**Finding the share of Ti replaced by Ga at which TiO2 (Pbcn) reaches a chosen lattice parameter c**

The aim here is a lattice parameter c of 4.918 Å for TiO2 (Pbcn), accurate to 0.002 Å, and the setting to vary is the share of Ti replaced by Ga. All runs use SevenNet-0 in SevenNet 0.13.0. We should keep in mind that runs can only be made at the following settings: 0, 6.25, 12.5 and 25 %.

Starting at 6.25 %, we find 4.927 Å. That is too high, and from one run we cannot tell which way to go. So we try 0 % as well, which gives 4.917 Å. That meets the tolerance, and we can stop after two runs.